### Finding the biaxial strain in the (001) plane that gives CoNiMoSi6 (I4mm) a wanted volume per atom

The task is to find the biaxial strain in the (001) plane at which the volume per atom of CoNiMoSi6 (I4mm) reaches 13.79 Å³, within 0.03 Å³. We answer it with PET-OMAD-S calculations in UPET. Calculations are available only at -1.5, 0, +1.5 and +3 %, so the answer has to be chosen from among these settings.

A first calculation at +3 % yields 13.97 Å³. The result up to now is too high. It is known that stretching a crystal usually gives it more volume, so the setting should be changed in that sense, and we therefore try 0 %, obtaining 13.59 Å³. On a straight line through the last two points, the target lies at about +1.6 %. The closest setting we can use is +1.5 %, and there the result is 13.78 Å³. The result agrees with 13.79 Å³ to within the tolerance, and no further runs are needed.